Search for a target minimum direct gap among crystals that contain germanium

To find which of 11 crystals that contain germanium had a minimum direct gap of 6.68 eV (tolerance 0.20 eV), I calculated the minimum direct gap candidate by candidate using VASP 6.6.1 with TASK. All structures had been relaxed with HSE06 first, and the calculations here were done on those.

The mean atomic mass of each candidate was already known and is listed below.

<table>
<tr><th>candidate</th><th>structure</th><th>mean atomic mass (u)</th></tr>
<tr><td>HfGeN2O</td><td>Cc</td><td>59.0</td></tr>
<tr><td>SiGeO4</td><td>F-43m</td><td>27.5</td></tr>
<tr><td>MgGeO3</td><td>R-3</td><td>29.0</td></tr>
<tr><td>SrGeTeO6</td><td>P312</td><td>42.6</td></tr>
<tr><td>SiGe5N8</td><td>Pm</td><td>35.9</td></tr>
<tr><td>ZrGeO4</td><td>I4_1/a</td><td>38.0</td></tr>
<tr><td>Ge3N4</td><td>P6_3/m</td><td>39.1</td></tr>
<tr><td>Cu2HgGeS4</td><td>I-42m</td><td>66.1</td></tr>
<tr><td>Ca2GeO4</td><td>I4/mmm</td><td>31.0</td></tr>
<tr><td>Ru4Si3Ge</td><td>R3</td><td>70.1</td></tr>
<tr><td>Ba2GeO4</td><td>I4/mmm</td><td>58.8</td></tr>
</table>

I relied on a trend seen in earlier results for crystals that contain germanium: a higher mean atomic mass mostly came with a smaller minimum direct gap.

1. First I calculated HfGeN2O. Its minimum direct gap was 5.12 eV.
2. That was too low, so I took a crystal with a lower mean atomic mass next: SrGeTeO6, with a mean atomic mass of 42.6 u. It gave 5.22 eV.
3. The result fell short, so the next pick was Ca2GeO4, which has a lower mean atomic mass (31.0 u). That gave 5.54 eV.
4. Too low, so I moved to a lower mean atomic mass and tried SiGeO4, whose mean atomic mass is 27.5 u. The result was 6.74 eV.

With this crystal inside the tolerance, the search was complete after four runs.